## Finding the pressure at which AgSbSe2 (P3m1) reaches a target band gap

The aim here is to find the pressure at which the band gap of AgSbSe2 (P3m1) equals 0.21 eV to within 0.01 eV. The calculations use PBEsol as implemented in GPAW. Calculations are available only at 0, 2, 4 and 6 GPa.

The search starts at 0 GPa, where the result is 0.46 eV. A value that is too high at the extreme setting of the range leaves only one direction open. The search continued with 4 GPa and obtained 0.23 eV. This moved toward the target without reaching it. Continuing in the same direction to 6 GPa gives 0.21 eV. This meets the target 0.21 eV within the tolerance, and no further run is needed.